The aim was to find the biaxial strain in the (0001) plane at which the volume per atom of Zn3CdHgS5 (R3m) came to 21.877 Å³, within 0.040 Å³. The runs used WC in SIESTA. Only a fixed set of settings was available for the simulations: -1.6, -0.8, 0, +0.8 and +1.6 %.

A first calculation at 0 % yielded 21.754 Å³. With the current value too low, the search drew on a basic fact: stretching a crystal usually gives it more volume. Following it, the next run was made at +0.8 % and gave 21.964 Å³. Neither of the two neighbouring settings, 0 % and +0.8 %, gave a result within the tolerance, even though 21.877 Å³ lay between their values. The best of them was +0.8 %, with 21.964 Å³. A straight line between the two results met the target at roughly +0.47 %.